Screening films with (10-11) faces by density of states near the Fermi level

Goal: among 10 films with (10-11) faces, one with a density of states near the Fermi level of 0.27 states/eV per atom, within 0.04 states/eV per atom. Candidates run one by one with PBEsol in the unnamed code. The mean nearest-neighbour distance of each candidate is known from earlier calculations.

| candidate | crystal structure | film | mean nearest-neighbour distance (Å) |
|---|---|---|---|
| Ir3W(10-11) | P6_3/mmc | 12.9 Å | 2.639 |
| Zr13Hf2O10(10-11) | – | 12 Å, Hf at the surface | 2.179 |
| VB2(10-11) | P6/mmm | 3.9 Å | 1.846 |
| FeNi2Pt2(10-11) | R-3m | 6.9 Å | 2.450 |
| Ti3Sn(10-11) | P6_3/mmc | 10.3 Å | 2.736 |
| NbCo6Ge6(10-11) | P6/mmm | 7.5 Å | 2.380 |
| TiO(10-11) | P-62m | 7.1 Å | 1.956 |
| Zr2HfB6(10-11) | – | 13 Å, Hf at the surface | 2.022 |
| NbB2(10-11) | P6/mmm | 12.5 Å | 1.967 |
| Ta18Al19Ge2(10-11) | – | 13 Å, Ge at the surface | 2.626 |

For films with (10-11) faces, earlier results link a larger mean nearest-neighbour distance mostly to a higher density of states near the Fermi level, which guides the next choice.

The first candidate, Ta18Al19Ge2(10-11), gives 0.64 states/eV per atom. The result is too high, so NbCo6Ge6(10-11) follows, its mean nearest-neighbour distance smaller at 2.380 Å. Result 0.78 states/eV per atom. The result for NbCo6Ge6(10-11) goes the wrong way. Mean nearest-neighbour distance does not decide everything. Search goes on. To bring the result down, NbB2(10-11) was tried, having a smaller mean nearest-neighbour distance of 1.967 Å. It gives 0.26 states/eV per atom. This is the crystal sought, found after three runs.